The task is to pick out, among 10 crystals that contain copper, one with a transverse speed of sound of 2.97 km/s, within 0.05 km/s. Each candidate is calculated in turn with SevenNet-l3i5 in SevenNet 0.13.0.

What earlier calculations tell us about the mean nearest-neighbour distance of the candidates is summarised in this table.

| candidate | mean nearest-neighbour distance (Å) |
|---|---|
| Co3Ni3Cu2 (P4mm) | 2.4741 |
| Al4CuAg (P4/mmm) | 2.5419 |
| BaSrCuP2 (Cmc2_1) | 2.6526 |
| FeCu3 (P4/mmm) | 2.5033 |
| TaAl2Cu (P4/mmm) | 2.7429 |
| ScCuTe2 (P3m1) | 2.6660 |
| MnCoCu3Pd3 (P-4m2) | 2.6341 |
| ScGa3Cu4O8 (P-3m1) | 1.9045 |
| Cu2S (Cmcm) | 2.2180 |
| ScAlCu2O4 (P-3m1) | 1.9016 |

Among crystals that contain copper, the mean nearest-neighbour distance and the transverse speed of sound tend to move in opposite directions in earlier results, so a larger mean nearest-neighbour distance points to a lower transverse speed of sound. This helps decide where to look.

The calculation begins with ScAlCu2O4 and returns 3.28 km/s.

Being too high, the result points towards a larger mean nearest-neighbour distance, so Cu2S is tried next. Its mean nearest-neighbour distance is 2.2180 Å, and it yields 1.57 km/s.

Joining the last two results with a straight line points to a mean nearest-neighbour distance of about 1.9590 Å. Among those still untried, ScGa3Cu4O8 (1.9045 Å) is nearest, and its result is 3.01 km/s.

That is within the tolerance, so this crystal is the one the search was looking for, found after three runs.